In this protocol the band gap of 12 films with (11-20) faces that contain oxygen is calculated one crystal after the other with r2SCAN+D3(BJ) in the unnamed plane-wave code until one of them reaches 2.536 eV within 0.100 eV. The following table lists the mean nearest-neighbour distance of each candidate, as known from earlier calculations.

| candidate | crystal structure | film | mean nearest-neighbour distance (Å) |
|---|---|---|---|
| InGaZnO4(11-20) | R3m | 6.6 Å | 1.929 |
| KClO3(11-20) | R3m | 11.4 Å | 1.750 |
| ScInCu2O4(11-20) | P-3m1 | 8.1 Å | 1.880 |
| Y2ScAlO6(11-20) | P-6m2 | 3.5 Å | 1.946 |
| RbSrCO3F(11-20) | P-6m2 | 10.5 Å | 1.839 |
| Al3GaO6(11-20) | R-3 | 9.8 Å | 1.803 |
| CuScO2(11-20) | P6_3/mmc | 6.5 Å | 1.860 |
| LiSbO3(11-20) | R-3 | 7.8 Å | 1.947 |
| LiTaO3(11-20) | R3c | 10.3 Å | 1.886 |
| InBiO3(11-20) | R3c | 8.8 Å | 2.113 |
| ScInCdO4(11-20) | R3m | 8.5 Å | 2.080 |
| Ti6NO2(11-20) | P-31m | 5.1 Å | 1.999 |

In earlier results for films with (11-20) faces that contain oxygen, those with a larger mean nearest-neighbour distance have mostly shown a smaller band gap, and the selection of candidates relies on this.

The search starts with ScInCu2O4(11-20), whose band gap is calculated to be 0.750 eV. This is too low, so the next candidate should have a smaller mean nearest-neighbour distance. We choose KClO3(11-20), whose mean nearest-neighbour distance is 1.750 Å, and obtain 5.731 eV. From the last two results on a straight line, the target lies at about 1.833 Å in mean nearest-neighbour distance. The run on RbSrCO3F(11-20) (1.839 Å) gives 4.322 eV. Since the result lies above the target, we turn to a crystal with a larger mean nearest-neighbour distance, namely CuScO2(11-20) at 1.860 Å. It gives 2.519 eV. Since the value falls inside the tolerance, the search ends here with this crystal as the one sought.